The strain along [110] under uniaxial stress is sought at which SiC (zinc blende) has a band gap of 2.135 eV, with a tolerance of 0.020 eV. Calculations with HSE06 in PySCF decide the question. The geometries were taken from a prior relaxation with r2SCAN. Calculations are available only at the following settings: 0, +1.2, +2.4 and +3.6 %.

A first calculation at 0 % returns 2.512 eV. With +2.4 %, the next run gives 2.266 eV. This setting was chosen because the first run, made at the outermost available setting, gave a value above the target, which leaves settings on one side only.

A straight line through the two most recent runs puts the target at roughly +3.7 %. The next run uses +3.6 %, the closest possible setting, and yields 2.131 eV. The deviation from 2.135 eV is within the tolerance. The search is complete after three runs.

A complete record of the runs, in the order carried out, is given below.

```
strain (%)  band gap (eV)
0                   2.512
2.4                 2.266
3.6                 2.131
```